Here we search for the strain along [001] under uniaxial stress that brings the mean nearest-neighbour distance of HfSnO4 (Cmmm) to 2.0948 Å, to within 0.0003 Å. Each trial is a calculation with PET-OMat-S in UPET. Only -1, -0.5, 0, +0.5 and +1 % are available as settings for the runs, and any answer must be chosen from among them.

Our first calculation, at −0.5 %, yields 2.0885 Å. Because the current value is too low, we need to push it the other way. Here a basic physical fact helps: stretching a crystal usually moves its atoms apart. Following it, we choose 0 % and obtain 2.0923 Å. A straight line through the last two runs reaches the target at about +0.33 %. The nearest setting available is +0.5 %, and it gives 2.0947 Å. The result lies within the tolerance, which means the search is finished. Reaching 2.0948 Å took three runs.

The following table sums up each run discussed so far, starting with the earliest.

```json
[
  {"strain (%)": -0.5, "mean nearest-neighbour distance (Å)": 2.0885},
  {"strain (%)": 0, "mean nearest-neighbour distance (Å)": 2.0923},
  {"strain (%)": 0.5, "mean nearest-neighbour distance (Å)": 2.0947}
]
```